The question here is at which pressure the lattice parameter a of SrTiO3 (cubic perovskite) reaches 3.8857 Å, within 0.0020 Å. I answered it with WC calculations in SIESTA. Keep in mind that we can run it at 0, 2, 4 and 6 GPa, and at no other setting.

Starting at 0 GPa, the result was 3.8990 Å. Up to now the value is too high. It is known that pressure usually shortens the lattice parameters. Following that, the search moves on to 4 GPa, where the result is 3.8727 Å. A straight line through the last two runs reaches the target at about 2.0 GPa. The nearest setting available is 2 GPa, which gave 3.8858 Å. That meets the target within the tolerance, so there was no need to go further. In all, the search used three runs.